Using PBEsol in the unnamed plane-wave code, we search for the biaxial strain in the plane normal to [001] that gives KF (rock salt) a pressure of 0.55 GPa, within 0.10 GPa. At settings other than -3, -2, -1, -0.5, +1, +2.5 and +3 %, no runs could be done.

We start at +1 %, which gives -0.49 GPa.

Up to this point the value was too low. It is known that stretching a crystal lowers the pressure in it, so the search moved to -1 % and obtained 0.56 GPa.

This is within the tolerance, so the search ended after two runs.

If the runs are interpolated, the setting for exactly 0.55 GPa is about -0.981 %.